### Search among crystals that contain platinum for a target maximum zone-centre phonon frequency without LO shift

The aim is to find, among 12 crystals that contain platinum, one with a maximum zone-centre phonon frequency without LO shift of 231.6 cm⁻¹, within 8.0 cm⁻¹. Candidates are calculated one at a time with PBEsol in VASP. Each candidate's mean atomic mass is known beforehand and shown in the table below.

| candidate | structure | mean atomic mass (u) |
|---|---|---|
| PdPtSi | I-4m2 | 109.86 |
| SrPt2O6 | P-31m | 63.75 |
| InPtSn | half-Heusler | 142.87 |
| Pt3Se4S2 | C2/m | 107.25 |
| Cd2Pt | antifluorite | 139.97 |
| MgTiPt2 | P4/mmm | 115.58 |
| Na2PtI6 | Fm-3m | 111.38 |
| Fe2Ni3Pt | P4/mmm | 80.47 |
| YPtAs | half-Heusler | 119.64 |
| PtPb2 | fluorite | 203.16 |
| FeCoPdPt | Pmmm | 104.07 |
| PtSb2 | Pa-3 | 146.20 |

Among crystals that contain platinum, a higher mean atomic mass has mostly gone with a lower maximum zone-centre phonon frequency without LO shift in earlier results. The search uses this as a guide. Starting with YPtAs, the maximum zone-centre phonon frequency without LO shift comes out as 195.8 cm⁻¹. Since the result is too low, Na2PtI6 is chosen for its lower mean atomic mass (111.38 u). It gives 190.4 cm⁻¹. The result for Na2PtI6 moved away from the target, against the rule of thumb, so mean atomic mass is not all that counts. The search goes on. FeCoPdPt follows, as its mean atomic mass of 104.07 u is lower and the last result was too low. The result is 230.7 cm⁻¹. After three runs, the search ends with FeCoPdPt, whose result of 230.7 cm⁻¹ meets the target of 231.6 cm⁻¹.